This record asks which of 11 crystals of space group P6/mmm that contain nitrogen has a density of 6.07 g/cm³, to within 0.20 g/cm³. The density is calculated for one candidate at a time with PBE in VASP 6.6.1.

Each candidate's mean atomic mass, known in advance, is as follows.

```
candidate  mean atomic mass (u)
La5N                        118
Mg3Sn2N2                     48
C4N                          12
Ge4N                         61
Hf2NbN2                      96
Ru2Si2N                      54
Si8N                         27
Ga5N2                        54
TaN2                         70
Sc2GaN3                      34
Si4N                         25
```

Earlier work on crystals of space group P6/mmm that contain nitrogen suggests that their mean atomic masses and densities mostly rise together, a higher mean atomic mass going with a higher density. That guided the selection here. C4N is calculated first and gives 1.94 g/cm³. As the result falls short of the target, the next candidate has a higher mean atomic mass. Ru2Si2N (54 u) yields 6.07 g/cm³. This crystal is therefore the one sought, and the search ends here.